Here is how I found the biaxial strain in the (001) plane at which MgO (rock salt) has a minimum direct gap of 6.320 eV, to within 0.020 eV. All runs were done with HSE06 in VASP 6.6.1. The crystal structures themselves had been relaxed beforehand with PBE. Runs are possible only at -1.6, -0.8, 0, +0.8 and +1.6 %, so that is the set of settings to choose from.

At 0 %, the first calculation came out at 6.152 eV.

It was too low, and without a second point I had no idea which way to go, so I ran -0.8 % as well, giving 6.235 eV.

A linear estimate from the last two runs gives roughly -1.62 %, and since -1.6 % is the nearest available setting, I ran that and obtained 6.317 eV.

Since this lies within the tolerance, the search was complete after three runs.

Below is the full list of those runs, kept in the order in which they were made.

| strain (%) | minimum direct gap (eV) |
|---|---|
| 0 | 6.152 |
| -0.8 | 6.235 |
| -1.6 | 6.317 |